The question in this part is which of 10 crystals of four elements has a minimum direct gap of 3.2 eV, within 0.1 eV, where the minimum direct gap is calculated for one candidate at a time with r2SCAN in GPAW. The following table summarises the volume per atom of each candidate as known from earlier calculations.

| candidate | structure | volume per atom (Å³) |
|---|---|---|
| ZnHgSeS | Pmm2 | 24.241 |
| ZnCd2SeS2 | P3m1 | 24.374 |
| ZnCd2HgSe4 | P3m1 | 27.424 |
| Cu3TeS3Cl | R3m | 20.093 |
| ScAl2B5N8 | Cm | 7.893 |
| ZrTiSn2S8 | C2/m | 22.881 |
| Be3HgSe2S2 | Pmm2 | 18.397 |
| Ba2MgWO6 | Fm-3m | 13.433 |
| ZrSnPb2O6 | Pmm2 | 14.131 |
| Li2AsPS6 | Cm | 21.601 |

Earlier results for crystals of four elements show that those with a larger volume per atom mostly have a smaller minimum direct gap, and this trend was used to guide the choice of candidates.

I started with Ba2MgWO6, and its minimum direct gap comes out as 3.4 eV.

As this is too high, a crystal with a larger volume per atom was needed, so ZrSnPb2O6 (volume per atom of 14.131 Å³) came next and gave 3.2 eV.

That is within the tolerance, which identifies this crystal as the one being searched for.